Search among films that contain silicon for a specified ionisation energy

Using VASP with SCAN, the ionisation energy is calculated for candidates from 12 films that contain silicon, one at a time, until one reaches 6.8 eV within 0.1 eV. Each structure had already been relaxed with PBE, and these calculations were performed on the resulting geometries.

The candidates and their band gap, as obtained in earlier calculations, are tabulated below.

| candidate | crystal structure | film | band gap (eV) |
|---|---|---|---|
| SiGe2C3(010) | Cm | 6.4 Å | 0.4 |
| SiGe(110) | zinc blende | 7.9 Å, H-capped | 1.5 |
| Si5Te2O8(001) | – | 9 Å, Te at the surface | 1.8 |
| Si2Sn(100) | C2/m | 12.3 Å, H-capped | 0.8 |
| Mg2Si(110) | – | 11 Å, Mg at the surface | 0.5 |
| TiSiO4(010) | Cmmm | 15.9 Å | 1.3 |
| Si2Ge3O10(001) | – | 7 Å, Si at the surface | 1.0 |
| Si5Se2O8(001) | – | 9 Å, Se at the surface | 2.8 |
| SiO2(001) | P4_12_12 | 5.3 Å | 3.8 |
| Si3N4(0001) | P6_3/m | 4.4 Å | 1.5 |
| SiGeO4(001) | P2_1/c | 7.1 Å | 3.6 |
| Si5S2O8(001) | – | 9 Å, S at the surface | 3.3 |

The choice is guided by earlier results for films that contain silicon, in which a larger band gap usually accompanies a higher ionisation energy. The search starts with Mg2Si(110), which gives 4.1 eV. Since the result is below the target, Si5Se2O8(001) is chosen next for its larger band gap of 2.8 eV. Its result is 6.8 eV. This crystal is therefore the one being looked for.